This search aimed to find, among 12 crystals of space group Cm, one whose minimum direct gap came within 0.090 eV of 0.762 eV. Each candidate was calculated in turn with LDA using SIESTA 5.4.2. Earlier calculations had provided the mean nearest-neighbour distance for every candidate. These values are given in the following table.

| candidate | mean nearest-neighbour distance (Å) |
|---|---|
| AlGaIn4P6 | 2.451 |
| Al2GaIn3Sb6 | 2.685 |
| ZnCd3Te4 | 2.713 |
| Mg3ZnO4 | 1.998 |
| Ga4SbAsP2 | 2.390 |
| HfGeSn2N4 | 1.977 |
| ScAl2GaN4 | 1.909 |
| Mg4TeSe2S | 2.531 |
| ZnCd3S4 | 2.406 |
| Cd4TeS3 | 2.543 |
| ZnCd3Se4 | 2.524 |
| Al4B3P7 | 2.101 |

For crystals of space group Cm, a larger mean nearest-neighbour distance had mostly coincided with a smaller minimum direct gap in earlier results, so candidates were selected with this in mind.

The search began with Mg4TeSe2S, which gave 2.020 eV. This was too high, so a crystal with a larger mean nearest-neighbour distance was tried next: ZnCd3Te4, with a mean nearest-neighbour distance of 2.713 Å. It gave 0.773 eV. This crystal therefore matched the target of 0.762 eV, and the search was complete after two runs.